For Ga2In3P5 (I-4m2), we are looking for the share of Ga replaced by Al that gives a lattice parameter c of 28.770 Å within 0.004 Å. Each run is a PBEsol calculation in CP2K. Only 0, 25, 50, 75 and 100 % are open to us as settings for the runs.

We started at 50 % and got 28.754 Å. Since the value is too low and one run can't show the direction, we checked 100 % as well, which gives 28.709 Å. From the last two points, a straight line hits the target at roughly 32 %. The closest setting on offer is 25 %, with a result of 28.770 Å. That result falls inside the tolerance, which completes the search.